This search looks for a mean nearest-neighbour distance of 2.88 Å, within 0.03 Å, among 14 crystals that contain scandium, calculating one candidate at a time with rVV10 in Quantum ESPRESSO.

The candidates and their known mean atomic masses:

| candidate | mean atomic mass (u) |
|---|---|
| Sc3GeSbSe7 (P3m1) | 73.50 |
| Sc2Ge2Te5 (P-3m1) | 97.02 |
| ScGe2SbTe5 (P3m1) | 105.55 |
| ScSn2SbSe5 (P3m1) | 88.78 |
| ScGeSnSbSe5 (P3m1) | 83.66 |
| ScCuS2 (I-42d) | 43.16 |
| Sc2Ge2S5 (P-3m1) | 43.94 |
| ScInN2 (R-3m) | 46.95 |
| Sc2TiPbO6 (R32) | 44.10 |
| ScGaGe2Te5 (P3m1) | 99.77 |
| ScInGe2S5 (P3m1) | 51.70 |
| Sc2GeSe4 (R3m) | 68.35 |
| ScAgS2 (I-42d) | 54.24 |
| ScN (rock salt) | 29.48 |

Within crystals that contain scandium, earlier results indicate that the mean nearest-neighbour distance is mostly larger where the mean atomic mass is higher. This guides which candidate comes next. First calculated is ScN: 2.26 Å. A higher mean atomic mass should raise the result, so ScGeSnSbSe5 (83.66 u) follows and gives 2.82 Å. A linear estimate gives a mean atomic mass of about 89.47 u for the target. Among those left, ScSn2SbSe5 with 88.78 u is closest, and its value is 2.86 Å. With this result, the crystal sought is found after three runs.